The lattice parameter a of Cs4Ge3S3 (Fmm2) is to be brought to 8.900 Å, within 0.007 Å, by adjusting the pressure. Each run is a PBEsol calculation in SIESTA. Calculations are available at the following settings only: 0, 0.5, 1 and 1.5 GPa.

The first calculation, at 0.5 GPa, yields 8.943 Å. The last value was too high, and pressure usually shortens the lattice parameters. Accordingly, 1 GPa is tried next and yields 8.904 Å. The result meets the target within the tolerance, and the search stops here, after two runs.